A target bulk modulus among crystals that contain indium

We have 11 crystals that contain indium and want one with a bulk modulus of 198.6 GPa, give or take 7.0 GPa. The bulk modulus is obtained from PET-OMat-S calculations in UPET 0.3.1, for one candidate after another. For reference, the table below lists the formation energy of every candidate, taken from earlier calculations.

```
candidate              formation energy (eV/atom)
Al3Ga2InP6 (Cm)                           -0.4770
AlGaInSb3 (P3m1)                          -0.1123
AlGaIn8As8P2 (Pm)                         -0.2497
Sc6Al3GaIn2N12 (P-1)                      -1.1588
AlInCoCu (P4mm)                           -0.1408
InCo2Cu (P3m1)                             0.3803
ScGa2InB4N8 (C2)                          -0.6507
In4SbAs3 (P3m1)                           -0.1850
ScAl2InN4 (R3m)                           -0.9345
InCuSn (half-Heusler)                     -0.0101
Sc5InN6 (R32)                             -1.5274
```

For crystals that contain indium, previous results suggest that the bulk modulus is mostly lower where the formation energy is higher. The choice is guided by this.

Our first choice is InCuSn. Its bulk modulus is 62.5 GPa. Too low. The next candidate, Sc6Al3GaIn2N12, has a lower formation energy (-1.1588 eV/atom) and gives 200.8 GPa. This result is within the tolerance of the target value, so the search stops, having needed two runs.